The mean nearest-neighbour distance of crystals of space group Cmmm and the choice of a candidate

One at a time, candidates from 10 crystals of space group Cmmm are calculated with PBEsol in VASP 6.6.1 until one shows a mean nearest-neighbour distance of 2.166 Å, within 0.030 Å.

The mean atomic mass of each candidate is already known and is listed below.

\begin{tabular}{lr}
\hline
candidate & mean atomic mass (u) \\
\hline
SrLi2TaNbS7 & 50.0 \\
Ni3PtGe4 & 82.7 \\
Ti2Mo2CN & 52.3 \\
Mg2AlTlBr8 & 76.6 \\
HfNb7N8 & 58.8 \\
NaLiTa2Se6 & 86.6 \\
TeSe3 & 91.1 \\
ZrSiO4 & 30.6 \\
HfGeO4 & 52.5 \\
Zr2HfPb3O9 & 75.1 \\
\hline
\end{tabular}

For crystals of space group Cmmm, previous results indicate that the mean nearest-neighbour distance is mostly larger where the mean atomic mass is higher. The search uses this to select candidates.

1. For NaLiTa2Se6, the first candidate, the calculated mean nearest-neighbour distance is 2.611 Å.
2. The value exceeds the target, so the search moves to a lower mean atomic mass, taking HfNb7N8 (58.8 u). Its result is 2.174 Å.

This crystal meets the target, and the search ends after two runs.